Question: at which share of Se replaced by Te does the maximum zone-centre vibration frequency of In2SeS (R3m) reach 274.0 cm⁻¹, within 1.0 cm⁻¹? We answer it with calculations using PBE+D3(BJ) in the unnamed plane-wave code. The available settings are 0, 33.3, 66.7 and 100 %. There are no runs at any other setting.

We start at 100 %. That gives 247.6 cm⁻¹. We started at one end of the settings and landed too low. So the search continues on the only side left, with 66.7 %, giving 257.3 cm⁻¹.

Draw a straight line through the last two points: it hits the target near 9 %. We take 0 %, the closest setting, and get 274.5 cm⁻¹. Inside the tolerance. The search finishes after three runs.